Runs with PBE in the unnamed plane-wave code determine the uniaxial strain along z at which TiAl (P4/mmm) has a volume per atom of 16.33 Å³, within 0.03 Å³. Only the settings -2.5, -2, -1.5, -1, -0.5, 0, +0.5, +1, +1.5, +2, +2.5 and +3 % are available for this search.

The initial setting is +1 %, and the result is 16.41 Å³.

The value so far is too high. Since stretching a crystal usually gives it more volume, the search moves to -1.5 %, which gives 16.01 Å³.

A linear estimate from the last two runs puts the target near +0.50 %. The run at +0.5 %, the closest setting available, gives 16.33 Å³.

This meets the target of 16.33 Å³ within the tolerance, so no further run follows.

The following table gives all runs in the order in which they were made.

```
strain (%)  volume per atom (Å³)
1                          16.41
-1.5                       16.01
0.5                        16.33
```